The target is a mean nearest-neighbour distance of 2.2413 Å for Zr2HfNb2N5 (Immm), within 0.0005 Å, and the setting to find is the biaxial strain in the (001) plane. The runs used PET-OMat-S in UPET 0.3.1. The available settings for runs are 0, +1, +2 and +3 %, and no others.

The first run, at +2 %, gives 2.2454 Å. The value so far is too high. Since stretching a crystal usually moves its atoms apart, the next run was 0 %, which gave 2.2399 Å.

The results at 0 % and +2 % bracket the target. At +1 %, between them, the value is 2.2424 Å. Between the neighbouring settings 0 % and +1 %, the result crosses 2.2413 Å, but neither one is within the tolerance. So no available setting meets the target. The closest result is 2.2424 Å, from +1 %. Linear interpolation puts 2.2413 Å at about +0.6 %.